Search among crystals of space group F-43m for a specified Fermi velocity

The task is to find, among 10 crystals of space group F-43m, one whose Fermi velocity equals 10.568 ×10⁵ m/s within 0.100 ×10⁵ m/s. Each candidate is calculated in turn with the unnamed plane-wave code at the PBEsol level.

For each candidate, the mean nearest-neighbour distance from earlier calculations is given in the table below.

```
candidate  mean nearest-neighbour distance (Å)
TiNbRhMo                                2.7100
GaAgPtRu                                2.6709
AlAgRhRu                                2.6437
TaNbRuW                                 2.7401
TaNb2W                                  2.8036
InNi2Ag                                 2.6460
TaVRuW                                  2.6790
MnInAgPd                                2.7696
LiZnAuSn                                2.8139
CrFeCoGe                                2.4410
```

The choice is guided by earlier results for crystals of space group F-43m, in which the Fermi velocity is mostly higher where the mean nearest-neighbour distance is larger.

A first calculation is made for GaAgPtRu, giving 3.357 ×10⁵ m/s. Since the result is too low, a larger mean nearest-neighbour distance is required. The candidate LiZnAuSn (2.8139 Å) gives 10.555 ×10⁵ m/s. The target, 10.568 ×10⁵ m/s, is met by this crystal, which is therefore the one sought.